# Finding the biaxial strain in the plane normal to [001] at which S (P3_221) reaches a target volume per atom

Which biaxial strain in the plane normal to [001] gives S (P3_221) a volume per atom of 24.24 Å³, allowing 0.07 Å³? The answer comes from calculations with PBEsol, run in the unnamed code. Runs can only be done at -4.45, -1.26, 0 and +0.71 %. Nothing in between is available.

Starting at 0 %, the calculation returns 24.04 Å³.

So far the result is too low. It is known that stretching a crystal usually gives it more volume. This points to +0.71 % as the next setting, and it gives 24.38 Å³. The search ends without a setting inside the tolerance. 24.24 Å³ falls between the results for 0 % and +0.71 %. Closest: +0.71 %, with 24.38 Å³. Interpolating linearly between the two gives roughly +0.42 %.